### Finding the biaxial strain in the (0001) plane that sets the volume per atom of Ge2TeSe (R3m)

For Ge2TeSe (R3m) we seek the biaxial strain in the (0001) plane that brings its volume per atom to 23.49 Å³, allowing a tolerance of 0.04 Å³. The calculations are run with PBEsol in VASP 6.6.1. The calculations can be carried out only at the following settings: -3, -2, -1 and 0 %.

At 0 % the calculation gives 24.00 Å³. As the current value is too high and stretching a crystal usually gives it more volume, the search moves to −1 %. This gives 23.75 Å³.

Drawing a straight line through the two most recent results, we expect the target near −2.0 %. We therefore run at −2 %, the closest setting to hand, and obtain 23.51 Å³. This is within the tolerance, so the search stops here.

The table that follows lists each run in turn, in the order in which it was made.

```
strain (%)  volume per atom (Å³)
0                          24.00
−1                         23.75
−2                         23.51
```